**Reaching a chosen volume per atom in Si7Ge5 (P3m1) by adjusting strain along [1-100] under uniaxial stress**

Calculations with PBEsol in GPAW are used to determine the strain along [1-100] under uniaxial stress at which the volume per atom of Si7Ge5 (P3m1) comes to 20.962 Å³, within a tolerance of 0.020 Å³. The calculations, however, can only be carried out at -2, -1, 0, +1 and +2 %, and at no other settings.

The search opens with a run at 0 %, and the result is 21.201 Å³. The result up to this point is too high. It is known that stretching a crystal usually gives it more volume, so the setting has to be shifted accordingly, and with -1 % the calculation gives 21.082 Å³. If the last two results are joined by a straight line, the target falls at about -2.0 %. The closest setting on offer is -2 %, which gives 20.956 Å³. This lies within the tolerance of the target, so the search ends here.